This section describes a search for the biaxial strain in the (0001) plane that brings the volume per atom of SiP2O7 (P6_3/m) to 12.28 Å³, with a tolerance of 0.05 Å³. All runs use SevenNet-0 in SevenNet 0.13.0. Runs are possible at the following settings only: -1.5, 0, +1.5 and +3 %.

The first run is made at 0 % and gives 11.99 Å³.

The value obtained so far is too low. Since stretching a crystal usually gives it more volume, the next run is made with +1.5 %, which gives 12.30 Å³.

This is within the tolerance around the target of 12.28 Å³, and the search is ended after two runs.

For a result of exactly 12.28 Å³, interpolation between the runs gives a setting of approximately +1.40 %.